# Finding a crystal of the right estimated Vickers hardness among crystals that contain phosphorus

Which of the 11 crystals that contain phosphorus has an estimated Vickers hardness of 5.40 GPa, within 0.20 GPa? We calculate the estimated Vickers hardness of one candidate after another with r2SCAN+D3(BJ) in VASP 6.6.1. Earlier calculations provide the volume per atom for each of the candidates, which we collect in the table below.

| candidate | volume per atom (Å³) |
|---|---|
| InP (zinc blende) | 25.4 |
| BP (zinc blende) | 11.5 |
| Al4Ga2Sb3P3 (Pm) | 24.3 |
| In3SbAsP (Imm2) | 29.2 |
| In3As2P (Imm2) | 27.2 |
| AlP (Pa-3) | 18.6 |
| Ga3As2P (Imm2) | 21.6 |
| Al3Sb2P (Imm2) | 25.8 |
| Al3GaSb2P2 (P-4m2) | 24.2 |
| AlGaIn2P4 (P3m1) | 22.7 |
| Al4Sb3P (P-43m) | 26.6 |

For crystals that contain phosphorus, earlier results indicate that the volume per atom and the estimated Vickers hardness mostly move in opposite directions, with a larger volume per atom going with a lower estimated Vickers hardness. We let this guide the search.

For the first candidate, Al4Ga2Sb3P3, the calculation gives 6.19 GPa. Since the result is above the target, we turn to a crystal with a larger volume per atom, namely InP (25.4 Å³). It gives 5.27 GPa. This crystal satisfies the target of 5.40 GPa, which ends the search.